Which biaxial strain in the (0001) plane gives ZnSnO3 (R32) an in-plane stress of -6.51 GPa, within 0.60 GPa? Runs with MACE-MPA-0 in MACE are used to find it. Runs are available only at -2, -1, +1 and +2 %.

The first setting is +2 %. It gives 5.76 GPa. The last result was too high. The next setting was chosen on the side indicated by a known effect. That effect is that more stretching needs more tensile stress. With +1 %, the value is 2.95 GPa.

From a straight line through the last two runs, the target lies at about -2.4 %. At -2 %, the nearest setting, the result is -6.34 GPa. The search finished after three runs. The last result is within the tolerance.